Among 10 crystals of four elements, which one has a density of states near the Fermi level of 0.399 states/eV per atom, within 0.010 states/eV per atom? Calculations with PBE in VASP check one candidate at a time. Each candidate has a known mean nearest-neighbour distance from earlier calculations. See the table.

```
candidate           mean nearest-neighbour distance (Å)
AlGa3SbN3 (P3m1)                                 2.0467
In4Se2SI (Cm)                                    2.7840
Al2GaAuSb4 (Cm)                                  2.6829
Zr2HfTiSi4 (Pmm2)                                2.6781
Zr2Nb3C2N3 (I4mm)                                2.2239
Ta2Au2P3Cl3 (Amm2)                               2.4878
ScFe2RuO6 (R3)                                   1.9730
Na2NbZnO4 (P-6m2)                                2.0378
Cd3CoAgPd3 (P4mm)                                2.7795
Cu3Ag2PdSn2 (Pm)                                 2.7706
```

Earlier results for crystals of four elements show that a larger mean nearest-neighbour distance mostly goes with a higher density of states near the Fermi level. We use this to choose. We begin with In4Se2SI and get 0.503 states/eV per atom. The value is too high. A smaller mean nearest-neighbour distance should help, so we try Ta2Au2P3Cl3 (2.4878 Å). It gives 0.396 states/eV per atom. Result: Ta2Au2P3Cl3, with 0.396 states/eV per atom. This is close enough to 0.399 states/eV per atom. In total, two runs were made.